# Finding the right biaxial strain in the (001) plane for a chosen mean nearest-neighbour distance in HfO2 (P4_2/nmc)

At which biaxial strain in the (001) plane does the mean nearest-neighbour distance of HfO2 (P4_2/nmc) reach 2.0837 Å, within 0.0010 Å? Calculations with PBE in Quantum ESPRESSO can answer this. Runs were possible at a fixed set of settings only. These were -1, 0, +1 and +2 %.

At 0 %, the calculation gives 2.0740 Å.

It is known that stretching a crystal usually moves its atoms apart. With the value too low, the search turns to +1 %. The result there is 2.0840 Å.

That meets the target of 2.0837 Å, so the search is over.

The runs suggest, by interpolation, that 2.0837 Å itself is reached at about +0.97 %.